We screen 13 elemental crystals for a maximum zone-centre phonon frequency without LO shift of 1100.9 cm⁻¹, with a tolerance of 40.0 cm⁻¹. Each calculation uses SevenNet-0 in SevenNet and treats a single candidate.

The following table lists the mean nearest-neighbour distance of every candidate from earlier calculations.

| candidate | structure | mean nearest-neighbour distance (Å) |
|---|---|---|
| Fe | hcp | 2.4112 |
| Hf | hcp | 3.1568 |
| Nb | hcp | 2.8978 |
| C | I4/mmm | 1.5234 |
| Pt | hcp | 2.8074 |
| Ru | hcp | 2.6664 |
| Ge | P6_3/mmc | 2.4899 |
| Ta | hcp | 2.9518 |
| Si | I4/mmm | 2.3498 |
| Sn | P6_3/mmc | 2.8761 |
| Si | P6_3/mmc | 2.3673 |
| Ti | hcp | 2.8933 |
| Si | diamond | 2.3656 |

In earlier results for elemental crystals, a larger mean nearest-neighbour distance usually accompanies a lower maximum zone-centre phonon frequency without LO shift. Candidates are chosen with this in mind. The search begins with Pt. Its maximum zone-centre phonon frequency without LO shift is 121.0 cm⁻¹. The value lies below the target, so we move to a smaller mean nearest-neighbour distance. Si (I4/mmm) has 2.3498 Å and gives 453.2 cm⁻¹. The result is too low. We therefore pick a crystal with a smaller mean nearest-neighbour distance: C (I4/mmm), at 1.5234 Å. It gives 1362.1 cm⁻¹. The search ends without a match. The results so far and the search rule place the wanted crystal at a mean nearest-neighbour distance between 1.5234 Å and 2.3498 Å. No untried candidate has a mean nearest-neighbour distance in that range. The closest result was that of C (I4/mmm), at 1362.1 cm⁻¹.